This section determines the thickness of a hydrogen-capped film with (110) faces for which the electron affinity of SiGe (zinc blende) is 3.11 eV within 0.01 eV. All runs use r2SCAN in VASP 6.6.1. The crystal structures had been relaxed with PBE before these calculations. Runs are available at 6, 7.9, 9.9 and 11.9 Å and at no intermediate or further settings.

The first calculation is done at 11.9 Å and gives 3.40 eV. With the first run at the edge of the range giving too high a value, the search could only move in one direction. 7.9 Å was therefore used next and gave 3.26 eV. Since the value moved toward the target but did not reach it, the next run is at 6 Å, further in the same direction. It gives 3.11 eV. This meets the target within the tolerance. The search stops here, with three runs made in total.

The table below lists all runs described above in the order in which they were carried out.

| thickness (Å) | electron affinity (eV) |
|---|---|
| 11.9 | 3.40 |
| 7.9 | 3.26 |
| 6 | 3.11 |